At what biaxial strain in the (001) plane does the minimum direct gap of SnS2 (Fd-3m) come to 1.083 eV, within 0.009 eV? Calculations with PBE in Quantum ESPRESSO provide the answer. Only a fixed set of settings could be run, namely 0, +0.75, +1.5 and +2.25 %.

The starting point was 0 %, where the value came out as 1.215 eV. Since the first result, taken at the outermost setting, was too high, only one direction was left to explore. The next run used +1.5 % and returned 1.111 eV.

From a straight line through the previous two runs, I estimated about +1.90 %. The nearest setting available was +2.25 %, where the value came out as 1.067 eV. The search ended without a match. The target of 1.083 eV falls between the results for the neighbouring settings +1.5 % and +2.25 %, but both lie outside the tolerance. I report +2.25 % as the closest, at 1.067 eV, and linear interpolation places the target near +1.98 %.

The complete sequence of runs is given below.

```
strain (%),minimum direct gap (eV)
0,1.215
1.5,1.111
2.25,1.067
```